Finding the biaxial strain in the (0001) plane at which ZrTiSe2S2 (P3m1) reaches a target maximum zone-centre phonon frequency without LO shift

In this protocol the biaxial strain in the (0001) plane is varied until the maximum zone-centre phonon frequency without LO shift of ZrTiSe2S2 (P3m1), calculated with PBE+D3(BJ) in VASP, matches 366.4 cm⁻¹ within 1.0 cm⁻¹. Within the present set of calculations, the setting can take only the values -3, -2, -1 and 0 %, and values in between are not accessible.

A first calculation at 0 % gives a value of 342.3 cm⁻¹. The extreme setting used in the first run produced a value that was too low, which leaves only one side of the range open. The run with −1 % follows and gives 351.2 cm⁻¹. Drawing a straight line through the two most recent results, we estimate that the target is reached near −2.7 %. We therefore run at −3 %, the closest available setting, and obtain 365.9 cm⁻¹. With 365.9 cm⁻¹ at −3 %, the target of 366.4 cm⁻¹ is met, and the search ends after three runs.